Screening crystals that contain tellurium for a given density

A density of 10.4 g/cm³, within 0.2 g/cm³, is the target. The 13 candidates are crystals that contain tellurium, and each is calculated individually with LDA in Quantum ESPRESSO 7.5. The following table lists the mean atomic mass, which is known for every candidate.

```
candidate  structure  mean atomic mass (u)
SrZrTeO2      P4/mmm                    68
ScNbTe4        P-6m2                   108
ZnHg2Te3       I-4m2                   142
PtTe        P4_2/mmc                   161
Pt4TeS3        I-42m                   126
La2TeS        P4/mmm                   109
TaMoTeS3        P3m1                    83
Sr3SnTe4       Pm-3m                   111
InTlTe2       I4/mcm                   144
GaIn3Te4        I422                   116
InTe           P-6m2                   121
HfSnTe4        P-3m1                   135
CaMoTe2Cl      I-4m2                    85
```

Among crystals that contain tellurium, a higher mean atomic mass mostly goes with a higher density, as earlier results show. The search uses this to choose the next candidate.

La2TeS is calculated first. The result is 6.4 g/cm³. Being below the target, this calls for a candidate with a higher mean atomic mass. PtTe, at 161 u, gives 10.4 g/cm³. With 10.4 g/cm³, PtTe lies within the tolerance. This took two runs.